Which of these 11 films with (010) faces has a minimum direct gap of 2.63 eV, within 0.07 eV? To find out, I calculate the minimum direct gap for one candidate at a time with PBE in VASP.

Here is the mean nearest-neighbour distance of each candidate, as known from earlier calculations:

```
candidate       crystal structure    film  mean nearest-neighbour distance (Å)
Ti2N2O(010)                Cmc2_1  12.1 Å                               1.8332
GaAl3N4(010)                   Cm   7.9 Å                               1.8586
ScAlGaN3(010)                Imm2   8.8 Å                               2.0869
BiSb(010)                  P2_1/m   6.7 Å                               2.8807
TiO2(010)                    Pbcn   8.4 Å                               1.8471
Al5SbAs3P(010)               Imm2   4.1 Å                               2.4139
YScInN3(010)                 Imm2   4.7 Å                               2.2588
Sb2Te2S(010)                 C2/m   6.2 Å                               2.6606
YSc2In2N5(010)               Imm2   7.0 Å                               2.2778
Ca4AsPI2(010)                C2/m   4.4 Å                               2.8371
In3SbAsP(010)                Imm2   8.9 Å                               2.6509
```

In earlier results for films with (010) faces, the ones with a larger mean nearest-neighbour distance were mostly the ones whose minimum direct gap was smaller, and that guided the order of the search. The first candidate was Sb2Te2S(010), with a minimum direct gap of 0.29 eV. Too low, so the search moved to a smaller mean nearest-neighbour distance. The next candidate, TiO2(010) with 1.8471 Å, gave 2.61 eV. With 2.61 eV, TiO2(010) meets the target of 2.63 eV. In all, this took two runs.